Finding the strain along [0001] under uniaxial stress that gives NbN (NiAs type) a chosen Fermi velocity

At which strain along [0001] under uniaxial stress does the Fermi velocity of NbN (NiAs type) reach 4.294 ×10⁵ m/s, within 0.040 ×10⁵ m/s? Calculations with r2SCAN in VASP 6.6.1 answer this. For this question the available settings are -1, 0, +1 and +2 %. No other values can be computed.

Starting at +2 %, the calculation gives 3.957 ×10⁵ m/s. The search began at the edge of the available settings, where the result came out too low. This leaves one direction open, and the run with +1 % gives 4.170 ×10⁵ m/s. A linear estimate from the last two results places the target near +0.4 %, so the next run is at 0 %, the closest setting. It gives 4.377 ×10⁵ m/s. Between 0 % and +1 %, two neighbouring settings, the result passes the target of 4.294 ×10⁵ m/s, yet neither run lands within the tolerance. The best available setting is 0 %, which gives 4.377 ×10⁵ m/s. Joining the two results with a straight line suggests about +0.4 %.